To establish the biaxial strain in the (001) plane that gives HfTiPb2O6 (Pmm2) a density of 8.927 g/cm³ (tolerance 0.010 g/cm³), a series of PBEsol calculations was performed with Quantum ESPRESSO. Runs are available at 0, +0.8, +1.6 and +2.4 % and at no other settings.

The first run was performed at 0 % and gave 9.143 g/cm³.
The value obtained so far was too high. Since stretching a crystal usually lowers its density, the next run used +1.6 %, which gave 9.005 g/cm³.
A linear estimate based on the last two runs places the target near +2.50 %. We therefore calculated at +2.4 %, the closest available setting, and obtained 8.923 g/cm³.
With this value inside the tolerance, the search was concluded.